Objective: find the biaxial strain in the (0001) plane at which the strain normal to the plane of B7P3N4 (R3m) reaches −0.250 %, within 0.050 %. Method: PBEsol calculations in VASP. Only the settings -1.5, -0.75, +0.75 and +1.5 % can be run.

Run 1 at +1.5 %: −0.460 %.
Value so far: too low. Known behaviour: a crystal that is stretched in a plane usually gets thinner across it. Next setting: +0.75 %, result −0.245 %.
The target of −0.250 % is met within tolerance, and the search stops here.